Which of 10 crystals that contain gallium has an estimated Vickers hardness of 6.29 GPa, within 0.07 GPa? To answer this, I calculated the estimated Vickers hardness of one candidate after another with PBEsol in the unnamed plane-wave code. For reference, the candidates and their bulk modulus, known from earlier calculations, are:

```
candidate    structure  bulk modulus (GPa)
Al2GaB3Sb6        P3m1               67.50
Ga4SbAs2P         P3m1               65.50
Ga5Sb4As           R3m               54.28
Al2Ga4Sb3P3       P3m1               62.83
Al2Ga2SbAs3       Amm2               64.77
Ga2InSb3          Imm2               48.14
Ga6Sb2AsP3          Pm               68.24
AlGa2Sb3        C222_1               52.54
GaInAsP             Pm               67.89
Al2Ga4As5P        C222               72.61
```

Among crystals that contain gallium, a higher bulk modulus has mostly gone with a higher estimated Vickers hardness in earlier results, and I chose candidates accordingly.

1. The first candidate is AlGa2Sb3, whose estimated Vickers hardness comes out as 4.61 GPa.
2. The value is below the target. Moving to a higher bulk modulus, I calculated GaInAsP, whose bulk modulus is 67.89 GPa, and found 5.46 GPa.
3. Because this is too low, I picked Al2Ga4As5P next, with a higher bulk modulus (72.61 GPa). The calculation yields 6.52 GPa.
4. Since the result exceeds the target, the next candidate has a lower bulk modulus. I took Ga6Sb2AsP3 (68.24 GPa) and obtained 6.33 GPa.

With this result, the crystal meets the target value 6.29 GPa, and no further candidates were needed.